### Solution: a crystal among crystals of space group Amm2 with a set Debye temperature

Among 13 crystals of space group Amm2, we look for one with a Debye temperature within 20.00 K of 628.46 K. Calculations with PBE in the unnamed code are run for one candidate at a time. Earlier calculations give the volume per atom of each candidate, as listed in the table below.

```
candidate   volume per atom (Å³)
TiPN3                       13.0
CdHg3SeS3                   27.6
Al4SbAs2P                   24.4
Ga4SbAsP2                   23.7
CdCu3SeS3                   20.2
MgZnGe4O10                  11.1
In4SbAsP2                   29.6
RbK3Ni2O4                   21.5
CaZrSi2                     20.1
Al4SbAsP2                   23.6
VW2N3                        9.8
Rb3KNi2O4                   23.0
ScNb2VB4                    11.2
```

Among crystals of space group Amm2, a larger volume per atom mostly goes with a lower Debye temperature, according to earlier results. We use this to choose the next candidate.

Our first choice is ScNb2VB4, and its Debye temperature is 782.69 K.

The value exceeds the target, which points to a crystal with a larger volume per atom. TiPN3 has 13.0 Å³, and its calculation gives 639.75 K.

This is the crystal we were looking for, so the search ends here.